This section looks for the pressure at which the lattice parameter c of Co3IrSi3Ge (R3) comes to 7.940 Å (to within 0.005 Å). The calculations use PBE in GPAW 26.7.0. Only the settings 0, 2.5, 5 and 7.5 GPa are available for calculation.

Starting at 0 GPa, we obtain 8.007 Å. As things stand the result is too high. We know that pressure usually shortens the lattice parameters, and this points towards 2.5 GPa. That setting gives 7.980 Å. The last step helped but did not reach the target. The next run, further along at 7.5 GPa, gives 7.930 Å. The results at 2.5 GPa and 7.5 GPa bracket the target. The next run is therefore at 5 GPa, between them, and yields 7.954 Å. The target of 7.940 Å lies between the results for 5 GPa and 7.5 GPa, which are neighbouring settings, yet neither result falls within the tolerance. The closer of the two is 7.5 GPa, with 7.930 Å. A straight line between the two results reaches the target at about 6.5 GPa.